This section records a search among 14 crystals that contain carbon for one with an elastic constant C12 of 191 GPa, with a tolerance of 1 GPa. Candidates are calculated one after another with PET-OMAD-S+D3(BJ) using UPET. Previous calculations give the volume per atom for each of the candidates. These values are set out in the table that follows.

```
candidate        volume per atom (Å³)
TiSi3C4 (R3m)                    10.8
SiSnC2 (P6_3mc)                  12.8
ZrSiC2 (R3m)                     12.9
SnC7 (P-43m)                      7.9
Si4SnC5 (R3m)                    11.2
Si5GeC4 (I-4)                    11.7
TiSiC2 (P6_3mc)                  11.4
HfSiC2 (P6_3mc)                  12.8
Si5SnC6 (P31m)                   10.9
Si4GeC5 (R3m)                    10.5
SiSnC2 (P3m1)                    12.8
HfSiC2 (R3m)                     12.8
Si2SnC3 (P3m1)                   11.9
TiSi3C4 (P3m1)                   10.8
```

Earlier results for crystals that contain carbon show that those with a larger volume per atom mostly have a lower elastic constant C12. This trend, which holds for crystals that contain carbon, guides the choice of candidates.

The first candidate is Si2SnC3, with an elastic constant C12 of 96 GPa.

This is too low, so the next candidate has a smaller volume per atom: SnC7, with 7.9 Å³. It gives 191 GPa.

The crystal sought has therefore been found, after two runs.